Target: an electronic permittivity of 2.791, within 0.040, among 12 crystals of space group F-43m that contain chlorine. Method: PBE in VASP, one candidate per run. Earlier calculations give the minimum direct gap for every candidate, as the following table shows.

<table>
<tr><th>candidate</th><th>minimum direct gap (eV)</th></tr>
<tr><td>CsRbTiCl6</td><td>2.24</td></tr>
<tr><td>CsRbZrCl6</td><td>3.69</td></tr>
<tr><td>CsClO4</td><td>5.28</td></tr>
<tr><td>RbClO4</td><td>5.20</td></tr>
<tr><td>CsKSnCl6</td><td>2.55</td></tr>
<tr><td>CsRbSnCl6</td><td>2.61</td></tr>
<tr><td>TlClO4</td><td>4.56</td></tr>
<tr><td>KClO4</td><td>5.14</td></tr>
<tr><td>CsRbPtCl6</td><td>1.97</td></tr>
<tr><td>CsRbHfCl6</td><td>4.22</td></tr>
<tr><td>CsKTeCl6</td><td>2.85</td></tr>
<tr><td>CsKAgSbCl6</td><td>2.35</td></tr>
</table>

Earlier results for crystals of space group F-43m that contain chlorine show that those with a larger minimum direct gap mostly have a lower electronic permittivity. This guides the choice of the next candidate.

The first candidate is CsKAgSbCl6, with an electronic permittivity of 4.283. The value is too high. We move to a larger minimum direct gap and take RbClO4 (5.20 eV), which gives 2.054. Joining the last two results by a straight line gives a minimum direct gap of roughly 4.26 eV for the target. The nearest candidate left is CsRbHfCl6 (4.22 eV), and it gives 2.717. Since the value is too low, the next crystal should have a smaller minimum direct gap. The choice is CsRbZrCl6, at 3.69 eV, and it yields 2.776. This value satisfies the tolerance, and the search among the crystals stops with this one.